At which biaxial strain in the (0001) plane does the density of Ta3Nb2VN6 (P3) reach 10.711 g/cm³, within 0.020 g/cm³? This was determined by MACE-MPA-0 calculations in MACE. Results can be obtained at -1.2, 0, +1.2 and +2.4 %, but not at intermediate or further settings.

The value obtained at 0 %, the starting point, is 10.863 g/cm³. The result up to this point is too high. Given that stretching a crystal usually lowers its density, the setting +2.4 % is taken next, and it gives 10.538 g/cm³. Fitting a straight line to the two most recent points suggests about +1.1 %. The closest setting that can be used is +1.2 %, where the result is 10.702 g/cm³. This value meets the target within the tolerance, and the search is therefore complete.